### Search over pressure for a target lattice parameter a of ZrWSi2 (Pmmm)

Target: lattice parameter a of ZrWSi2 (Pmmm) equal to 3.5211 Å, within 0.0040 Å. The pressure needed is found from r2SCAN calculations in VASP 6.6.1. No settings other than 0, 3, 6 and 9 GPa can be run.

A first run at 9 GPa gives 3.4749 Å. The value so far is too low. Since pressure usually shortens the lattice parameters, the next setting was taken on the side this indicates: 3 GPa, which gave 3.5131 Å. The last step went the right way but not far enough, so 0 GPa is tried next. It gives 3.5355 Å. The target of 3.5211 Å is bracketed by the results for 0 GPa and 3 GPa, and these settings are neighbours, but both results are outside the tolerance. The search therefore ends without a setting. The closest result is 3.5131 Å, obtained with 3 GPa. A straight line between the two results gives about 1.9 GPa.